For Al2AsP (P-4m2), we look for the strain along [001] under uniaxial stress at which the mean nearest-neighbour distance comes to 2.3827 Å, allowing a deviation of 0.0008 Å. Each run uses LDA in VASP. Calculations are available only at the following settings: -3, -1.5, 0, +1.5 and +3 %.

We begin at 0 % and obtain 2.3865 Å. Physics tells us that stretching a crystal usually moves its atoms apart. With the current value too high, the search moves to −1.5 %, which gives 2.3831 Å. Here the result meets the target within the tolerance, and the search is complete after two runs.